Which of 11 crystals of space group I-42d comes to a transverse speed of sound of 2.0 km/s, within 0.1 km/s? Calculations with PBE in the unnamed plane-wave code, made one candidate at a time, answer this. The mean atomic mass of each candidate is already known and is listed below.

```
candidate  mean atomic mass (u)
SnSe2                      92.2
Hf2GeN4                    69.4
InCuSe2                    84.1
ZnGeAs2                    72.0
ZnGeP2                     50.0
InAgSe2                    95.2
CdSnP2                     73.3
MnCdTe2                   105.6
AlCuSe2                    62.1
InAgS2                     71.7
AgInTe2                   119.5
```

The choice was guided by earlier results for crystals of space group I-42d, in which a higher mean atomic mass mostly came with a lower transverse speed of sound.

1. I began with AlCuSe2, which gave 2.5 km/s.
2. As the result was above the target, the next candidate needed a higher mean atomic mass. CdSnP2, with 73.3 u, gave 2.5 km/s.
3. The value was too high. InCuSe2 has a higher mean atomic mass (84.1 u) and gave 2.0 km/s.

With this result inside the tolerance, this crystal is the one sought, found after three runs.